## Finding a target transverse speed of sound within crystals that contain titanium

Which of 10 crystals that contain titanium has a transverse speed of sound of 3.832 km/s, within 0.060 km/s? The transverse speed of sound is calculated for one candidate at a time with rigid-ion Morse in LAMMPS.

Earlier calculations provide the volume per atom for every candidate. These values are collected below.

| candidate | structure | volume per atom (Å³) |
|---|---|---|
| Ti2GeO6 | C2 | 18.466 |
| Ba2TiSnO6 | P4/mmm | 13.415 |
| BaTiFe2O6 | R3 | 11.870 |
| Ti2Sn3O10 | P4_2/mnm | 11.345 |
| CaTi2ZnO6 | P4/mmm | 11.277 |
| Mg2Ti3SnO10 | Cm | 11.967 |
| TiSiSnO6 | P1 | 15.222 |
| Mg2TiSn3O10 | Cm | 12.640 |
| BaSrTiO4 | I4mm | 14.606 |
| TiZnNi3SiO8 | R3m | 10.037 |

The choice of the next candidate follows a tendency seen in earlier results for crystals that contain titanium, where a larger volume per atom mostly goes with a lower transverse speed of sound. A first calculation for TiSiSnO6 yields 3.106 km/s. Since the result is too low, the next candidate should have a smaller volume per atom. We choose Mg2TiSn3O10, with 12.640 Å³, and obtain 3.792 km/s. This crystal is therefore the one that was sought, and the search ends after two runs.